**Search over strain along [110] under uniaxial stress for the wanted uniaxial stress of CsPbBr3 (cubic perovskite)**

The question for CsPbBr3 (cubic perovskite) is at which strain along [110] under uniaxial stress its uniaxial stress reaches 0.41 GPa, within 0.04 GPa. We are answering it with LAK calculations in VASP. For now, the set of settings we can run is limited to -3, -1.5, +1.5 and +3 %.

Starting from -1.5 %, we get -0.20 GPa.

So far the result is too low. Since more stretching needs more tensile stress, we moved to +3 % next, and that gave 0.42 GPa.

That does it. At +3 % the result is 0.42 GPa, which meets the target of 0.41 GPa, after two runs in total.